We want to find the thickness of a film with (110) faces at which HfNF (half-Heusler) has an electron affinity of 2.26 eV, give or take 0.02 eV. To get there, we run PBEsol in the unnamed plane-wave code. The runs are limited to 5.4, 9.1, 12.7 and 16.3 Å, with nothing in between.

Starting at 9.1 Å, we get 1.91 eV.

The value is below the target, but one run doesn't tell us which way to move. At 16.3 Å we get 1.82 eV.

That step took us further off, so we switch sides and try 5.4 Å. It gives 2.26 eV.

That does it: at 5.4 Å we get 2.26 eV, which meets the target of 2.26 eV after three runs.